# Finding the biaxial strain in the (010) plane that gives Cd3Pd3Sb2 (Pm) a chosen density

This section searches for the biaxial strain in the (010) plane that gives Cd3Pd3Sb2 (Pm) a density of 9.16 g/cm³, within 0.01 g/cm³, using PET-OMat-S in UPET. Calculations are available only at the following settings: 0, +1, +2 and +3 %.

Our first setting is +1 %. The result is 9.10 g/cm³. The next run uses 0 %. It was chosen because the value so far is too low and because stretching a crystal usually lowers its density. The result is 9.16 g/cm³. That is close enough to 9.16 g/cm³ to fall within the tolerance, and the search stops after two runs.